**Finding the strain along a shortest lattice vector under uniaxial stress that gives Sb2Se3 (single layer) the wanted film height**

The question for Sb2Se3 (single layer) is which strain along a shortest lattice vector under uniaxial stress puts its film height at 6.985 Å, allowing 0.010 Å either way. We find out with PET-MAD-S 1.6+D3(BJ) calculations in UPET 0.3.1. The settings available for the runs were 0, +1, +2 and +4 %, and no others.

Our first run is at 0 %, and it comes out at 7.039 Å.

Because the starting setting was already at the edge of the range, a result that is too high leaves the search with only one direction to move in. Trying +1 % next gives 6.984 Å. That is close enough to the target of 6.985 Å, and the search stops after two runs.